The aim is to find the strain along [010] under uniaxial stress at which the minimum direct gap of NaLaZn2Cd2P4 (Pm) reaches 0.59 eV, within 0.01 eV. Calculations with PBEsol in Quantum ESPRESSO 7.5 are used to answer this. The choice is limited to 0, +1, +2 and +3 %, because runs were possible only at these settings.

Starting at 0 % gives a value of 0.70 eV. With the first run at the limit of the range and its value too high, only the settings on the far side were left to try. +1 % came next and gave 0.65 eV. From a straight line through the last two runs, the target should be reached near +2.2 %. The run at +2 %, the nearest available setting, gives 0.59 eV. This meets the target within the tolerance, which ended the search.